The target was a density of 10.29 g/cm³ for Hf4Ti3N7 (R-3m), with a tolerance of 0.01 g/cm³, and the setting to find was the strain along [0001] under uniaxial stress. All runs used MACE-MPA-0 in MACE 0.3.16. The calculations could only be run at 0, +1.5, +3 and +4.5 %.

The starting point was +3 %, and the run there gave 10.35 g/cm³.

The result so far was too high, and stretching a crystal usually lowers its density. That pointed to +4.5 % as the next setting, which gave 10.29 g/cm³. With that run inside the tolerance, the search was complete after two runs.